Runs with PET-OMAD-S in UPET 0.3.1 are used to determine the pressure at which Ta6CN5 (P2/m) has a lattice parameter a of 5.345 Å, within 0.002 Å. Runs can be carried out at 0, 1.5, 3 and 6 GPa, and nowhere in between.

The search begins at 0 GPa, which gives 5.352 Å. At this stage the result is too high. It is known that pressure usually shortens the lattice parameters, so the search moved to 3 GPa, which gave 5.337 Å. The last two runs, joined by a straight line, reach the target at approximately 1.4 GPa. The next run is therefore at 1.5 GPa, which gives 5.344 Å. This lies within the tolerance, so the search ends here.